Calculations with PET-OMAD-S in UPET 0.3.1 search 11 crystals that contain boron for a maximum zone-centre phonon frequency without LO shift of 759.4 cm⁻¹, within 10.0 cm⁻¹, one candidate at a time. For each candidate, earlier calculations already provide the volume per atom. The following table summarises these values.

\begin{tabular}{lr}
\hline
candidate & volume per atom (Å³) \\
\hline
InBP2 (R3m) & 17.75 \\
BaB6 (Pm-3m) & 10.94 \\
InBP2 (P3m1) & 17.60 \\
B5As2P2N (R3m) & 11.28 \\
GaIn4BSb6 (Cm) & 30.29 \\
In4B2Sb2AsP3 (Cm) & 20.97 \\
BP (wurtzite) & 11.56 \\
In4BP5 (Cm) & 21.98 \\
ScBN2 (Pna2\_1) & 9.02 \\
B3P2N (P3m1) & 9.69 \\
ScBN2 (P-4m2) & 9.55 \\
\hline
\end{tabular}

The choice follows a trend from earlier results for crystals that contain boron: those with a larger volume per atom mostly have a lower maximum zone-centre phonon frequency without LO shift.

1. We begin with B5As2P2N and obtain 974.6 cm⁻¹.
2. To bring the result down, the next candidate is In4B2Sb2AsP3, whose volume per atom of 20.97 Å³ is larger. It gives 761.9 cm⁻¹.

The search therefore ends with this crystal, after two runs.